We have 10 crystals that contain copper. We look for one with a transverse speed of sound of 2.137 km/s, within 0.040 km/s. Each candidate is calculated separately with PBEsol, using VASP. From earlier calculations, each candidate has a known volume per atom. The table gives them.

```
candidate      structure  volume per atom (Å³)
YInCu2           Heusler                  17.5
ScAlCu2O4           P2/m                  11.3
HfCu2HgS4          I-42m                  20.6
BaCuSF            P4/nmm                  18.2
Cu2Pt        cubic Laves                  12.4
In2Cu3RhO6          C2/m                  13.0
Cu3AgCl4           P-43m                  20.1
In2CuAg            P-6m2                  18.7
Cu2HgSiTe3S           Cm                  25.0
CuS          zinc blende                  16.9
```

Earlier results for crystals that contain copper show that those with a larger volume per atom mostly have a lower transverse speed of sound. We use this to choose the next candidate.

The first candidate is Cu3AgCl4. Its transverse speed of sound comes out as 1.088 km/s. We are too low. A crystal with a smaller volume per atom should help. In2Cu3RhO6 has 13.0 Å³ and gives 2.427 km/s. The value exceeds the target. Next is CuS, with a larger volume per atom, namely 16.9 Å³. The calculation gives 1.813 km/s. Summary of the search. Lower bound on the volume per atom: 13.0 Å³. Upper bound: 16.9 Å³. Both bounds follow from the results so far and the search rule. Untried candidates in this range: none. Closest result: In2Cu3RhO6, with 2.427 km/s.